Screening of crystals that contain barium for a target Young's modulus

Calculations with PBE in GPAW were performed for one candidate at a time, to identify which of 13 crystals that contain barium has a Young's modulus of 89.62 GPa within 8.00 GPa.

Earlier calculations give the following values of the volume per atom for the candidates.

| candidate | structure | volume per atom (Å³) |
|---|---|---|
| BaSeS | Cc | 32.193 |
| BaAgBi | P6_3/mmc | 34.267 |
| BaMgTe4 | P2_1/c | 36.339 |
| BaPb3Te4 | Pm-3m | 37.731 |
| BaAlGa | P-6m2 | 30.512 |
| BaCaSn2O6 | Fm-3m | 13.961 |
| Ba6SiGeI4 | Fdd2 | 45.346 |
| BaCaZr2O6 | Pmm2 | 14.753 |
| BaSrCl4 | Pmmn | 31.245 |
| Ba4Se3O | Pm-3m | 34.219 |
| BaAuBi | P6_3/mmc | 33.925 |
| BaCuRuAs2 | I-4m2 | 21.740 |
| BaSrHfTiO6 | F-43m | 13.623 |

For crystals that contain barium, earlier results indicate that the Young's modulus tends to be lower when the volume per atom is larger. This was used to select the next candidate.

1. The search starts with BaCaSn2O6, which gives 220.85 GPa.
2. Too high. Moving to a larger volume per atom, the next candidate is Ba4Se3O (34.219 Å³), which yields 58.81 GPa.
3. A straight line through the last two points reaches the target at a volume per atom of about 30.367 Å³. Among the candidates not yet calculated, BaAlGa (30.512 Å³) is closest and yields 59.78 GPa.
4. This is below the target, so a crystal with a smaller volume per atom was chosen next: BaCuRuAs2, whose volume per atom is 21.740 Å³. It gives 62.67 GPa.
5. The value lies below the target. BaCaZr2O6, whose volume per atom is smaller at 14.753 Å³, was calculated next and gives 160.12 GPa.

The search ended without a match. From the results obtained and the selection rule, the target crystal is expected to have a volume per atom between 14.753 Å³ and 21.740 Å³, but none of the untried candidates falls in this interval. The closest value was obtained for BaCuRuAs2, at 62.67 GPa.